For RuP2 (Pnnm), the pressure is sought at which the lattice parameter c equals 2.826 Å to within 0.004 Å. The lattice parameter c is calculated with PBE using the unnamed plane-wave code. Only the settings 0, 4, 8 and 12 GPa were available for the calculations.

Starting at 4 GPa, the calculation yielded 2.872 Å.

The present result is too high, and because pressure usually shortens the lattice parameters, the appropriate side of the range is clear. The next run, at 12 GPa, returned 2.825 Å.

With 2.825 Å at 12 GPa, the target of 2.826 Å is met. The search is complete after two runs.

Interpolation between the runs places exactly 2.826 Å near 11.83 GPa.